**Which biaxial strain in the (001) plane gives CoSe (P4/nmm) the density we want**

So for CoSe (P4/nmm), we're looking for the biaxial strain in the (001) plane where the density comes out at 7.158 g/cm³, within 0.020 g/cm³. The runs are LDA, done in Quantum ESPRESSO 7.5. Runs are possible at -2, -1, 0, +1 and +2 %. That's the full list.

At +1 %, the result is 6.981 g/cm³. That's our starting point.

Right now we are too low. Here is the physics: stretching a crystal usually lowers its density. That points to 0 %. The result is 7.036 g/cm³.

The straight line through the last two results reaches the target near -2.2 %. So next is -2 %, the closest we have. That gives 7.206 g/cm³.

Put a straight line through those two points. The target sits at roughly -1.4 %. We run -1 %, the nearest setting, and get 7.130 g/cm³.

No setting hits the target. 7.158 g/cm³ falls between the results of -2 % and -1 %, which are neighbours. Both miss the tolerance. -1 % comes closest, at 7.130 g/cm³. Drawing a line between them, we would hit the target near -1.4 %.